Goal: find the thickness of a film with (100) faces at which the density of states near the Fermi level of NbSiAs (P4/nmm) reaches 0.9 states/eV per atom, within 0.1 states/eV per atom. Calculations with PBE in VASP. The available settings are 5.3, 7, 8.8 and 10.5 Å, and no others can be run.

The starting run, at 7 Å, yields 0.6 states/eV per atom. The value falls short of the target. A probe at 8.8 Å returns 0.5 states/eV per atom. Wrong direction. Switching to 5.3 Å gives 0.9 states/eV per atom. Close enough to the target of 0.9 states/eV per atom. Search finished.